The aim is to find the biaxial strain in the (001) plane at which the density of InHF2 (P4/mmm) reaches 3.58 g/cm³, within 0.01 g/cm³. Calculations with PBE in VASP are used to answer this. The choice is limited to -1.5, 0, +1.5 and +3 %, because runs were possible only at these settings.

The search begins at 0 %, and the result there is 3.78 g/cm³.
Up to this point the value was too high. It is known that stretching a crystal usually lowers its density, so the search moved to +3 % and obtained 3.58 g/cm³.
The difference from the target is within the tolerance, and the search was complete after two runs.